Which of 11 crystals of the Cu3Au type has a bulk modulus of 109.8 GPa, to within 6.0 GPa? The bulk modulus is obtained candidate by candidate from PBEsol calculations in VASP 6.6.1. The volume per atom of every candidate is known from earlier calculations and is given in the following table.

```
candidate,volume per atom (Å³)
TiAl3,15.40
Cu3Pd,12.23
PdRu3,13.58
LaY3,31.82
AuSn3,23.65
NbCu3,13.41
Zr3Ga,19.82
K3Ag,44.54
Al3Co,13.31
AlCu3,12.02
Sr3Ca,48.93
```

The choice of candidates rests on a trend seen in earlier results for crystals of the Cu3Au type, where a larger volume per atom mostly comes with a lower bulk modulus.

The search begins with LaY3, whose bulk modulus comes out as 38.6 GPa.

This is too low, so a crystal with a smaller volume per atom is taken next: Zr3Ga, whose volume per atom is 19.82 Å³. It gives 109.1 GPa.

With its result inside the tolerance, this crystal is the one sought, and no further candidates are examined.